Among 9 crystals that contain aluminium, I looked for one with a band gap of 1.560 eV (within 0.100 eV), calculating candidates one by one with r2SCAN in the unnamed plane-wave code. These values refer to structures relaxed beforehand with PBEsol. Below, the candidates are listed with their mean atomic mass, known in advance.

| candidate | mean atomic mass (u) |
|---|---|
| AlInIr4B4 (C2/m) | 95.4 |
| YAl2Ga2N5 (R3m) | 35.2 |
| Al6Te7 (P2_1/m) | 81.2 |
| Al3GaSe4 (I-42m) | 58.3 |
| Al6S7 (P2_1/m) | 29.7 |
| GaAlN2 (P3m1) | 31.2 |
| Ti2AlCu (I4/mmm) | 46.6 |
| AlGaO3 (Cm) | 28.9 |
| YSc3Al2N6 (C2/m) | 30.1 |

Among crystals that contain aluminium, a higher mean atomic mass has generally gone together with a smaller band gap in earlier results. The selection here is guided accordingly.

The first candidate is GaAlN2, with a calculated band gap of 3.214 eV. The value is too high. Moving to a higher mean atomic mass, the next candidate was Ti2AlCu, with 46.6 u, and it gave 0.000 eV. A linear estimate from the last two results points to a mean atomic mass near 39.1 u. The closest remaining candidate is YAl2Ga2N5, at 35.2 u, which gives 1.124 eV. I have to report that the search did not turn up the crystal. From the data collected so far, and following the selection rule, its mean atomic mass ought to lie between 31.2 u and 35.2 u. No candidate that has not yet been tried sits in that window. For reference, the closest result was 1.124 eV for YAl2Ga2N5.